We want the volume per atom of P2Se3 (C2/m) to be 20.6 Å³, within 0.1 Å³. The question is which share of Se replaced by S gives this. Calculations with PBE+D3(BJ) in the unnamed plane-wave code answer it. Only the following settings can be computed: 0, 16.7, 66.7, 83.3 and 100 %.

The first run is at 83.3 %. It gives 19.1 Å³. Too low. With one point we cannot tell which way to move. So we try 100 %. The result is 18.7 Å³.

A straight line through the last two runs reaches the target at about 21 %. The nearest setting available is 16.7 %. It gives 20.6 Å³. This value is close enough to the target of 20.6 Å³. The search stops here.